Here the biaxial strain in the (0001) plane is varied until the density of GaInTeSe (R3m) lies within 0.005 g/cm³ of 5.429 g/cm³. Every run uses PBE+D3(BJ) and the program VASP 6.6.1. It should be borne in mind that the computations are limited to 0, +0.5, +1 and +1.5 %.

Starting at 0 %, the result is 5.529 g/cm³. As the current value is too high and stretching a crystal usually lowers its density, the search moves to +0.5 %. This gives 5.495 g/cm³. Drawing a straight line through the two most recent results, we expect the target near +1.47 %. We therefore run at +1.5 %, the closest setting to hand, and obtain 5.426 g/cm³. We are within the tolerance, so the search is complete.